Which of 11 crystals of three elements has a minimum direct gap of 5.0 eV, within 0.2 eV? The minimum direct gap is calculated for one candidate at a time with HSEsol in the unnamed code. Prior to these calculations, the structures were relaxed with PBEsol. As a guide, the known values of the mean atomic mass are listed below for each candidate.

| candidate | structure | mean atomic mass (u) |
|---|---|---|
| NbAlO4 | Pnc2 | 30.6 |
| LaYO3 | P3m1 | 55.2 |
| TaBiO4 | Cmmm | 75.7 |
| In2CdS4 | spinel | 67.2 |
| TiSi2O6 | C222 | 22.2 |
| Al2GaN3 | P3m1 | 27.6 |
| GaTlTe2 | I4/mcm | 132.3 |
| ZnSnO2 | P3m1 | 54.0 |
| ZrSi2O6 | C222 | 27.0 |
| TaCu3S4 | P-43m | 62.5 |
| Zn5Se2S3 | C2 | 58.1 |

The choice of the next candidate follows a tendency seen in earlier results for crystals of three elements, where a higher mean atomic mass mostly goes with a smaller minimum direct gap. Starting with Zn5Se2S3, we obtain a minimum direct gap of 2.9 eV. The value falls short of the target, so we turn to a lower mean atomic mass and calculate ZrSi2O6 (27.0 u), which yields 6.9 eV. A linear estimate from the last two results places the target near a mean atomic mass of 41.8 u. The closest remaining candidate is NbAlO4 (30.6 u), which yields 4.9 eV. The search thus ends with this crystal, which meets the target within the tolerance.